Ge3N4 (I-43d): pressure required for a given mean nearest-neighbour distance

Task: find the pressure at which the mean nearest-neighbour distance of Ge3N4 (I-43d) reaches 1.838 Å, within 0.001 Å. Calculations use PBEsol in VASP 6.6.1. Calculations are restricted to the settings 0, 2, 4 and 6 GPa.

The initial calculation is made at 6 GPa and returns 1.833 Å. Status: the value is too low. It is known that pressure usually brings the atoms closer together. Setting 2 GPa lies on the side this indicates, and its result is 1.843 Å.

Fitting a straight line to the last two results puts the target near 4.0 GPa. A run at 4 GPa, the nearest available setting, yields 1.838 Å. That meets the target of 1.838 Å within the set tolerance, so no further runs are needed.